Searching among films that contain strontium for a chosen surface energy

The aim of this search is to find which of 10 films that contain strontium has a surface energy of 0.778 J/m², within 0.020 J/m². The surface energy is calculated with MACE-MPA-0 in MACE 0.3.16 for one candidate at a time.

Earlier calculations give the mean nearest-neighbour distance for each candidate, as shown in the following table.

| candidate | crystal structure | film | mean nearest-neighbour distance (Å) |
|---|---|---|---|
| Ba2SrSi6(010) | C2/m | 8.0 Å | 2.6814 |
| SrCo2P2(101) | I4/mmm | 10.6 Å | 2.3679 |
| SrFe2As2(101) | I4/mmm | 7.5 Å | 2.5153 |
| BaSrHfTiO6(100) | I-4 | 11.4 Å | 2.0798 |
| SrCuSb(11-20) | P6_3/mmc | 4.5 Å | 2.6959 |
| SrCaNi4As4(010) | C2/m | 8.2 Å | 2.4507 |
| Sr4Sb2O(100) | I4/mmm | 12.3 Å | 2.8463 |
| SrPd2Ge2(100) | I4/mmm | 4.4 Å | 2.6095 |
| Sr2TiSnO6(100) | I4/m | 8.5 Å | 2.0588 |
| SrZrO3(100) | Pnma | 8.7 Å | 2.1429 |

For films that contain strontium, it is known from earlier results that the mean nearest-neighbour distance and the surface energy mostly move in opposite directions: those with a larger mean nearest-neighbour distance tend to have a lower surface energy. This served as a guide in choosing.

Starting with SrCuSb(11-20), the calculated surface energy is 0.708 J/m². As this is below the target, the next candidate is SrPd2Ge2(100), whose mean nearest-neighbour distance of 2.6095 Å is smaller. Its calculation yields 0.788 J/m². This crystal is therefore the one that was sought, found after two runs.